### Finding the strain along [001] under uniaxial stress at which LaScNb2O8 (I-4) reaches a target uniaxial stress

Target: a uniaxial stress of -1.87 GPa for LaScNb2O8 (I-4), with a tolerance of 0.30 GPa. We vary the strain along [001] under uniaxial stress and calculate each case with MACE-MPA-0 in MACE. Any run has to use one of -3, -1.5, +1.5 and +3 %. Settings in between are not available.

The first calculation is at +1.5 %, and it gives 1.55 GPa.

We are too high at the moment. We know that more stretching needs more tensile stress. That points to -1.5 %, which gives -1.89 GPa. That is within the tolerance, so the search stops here.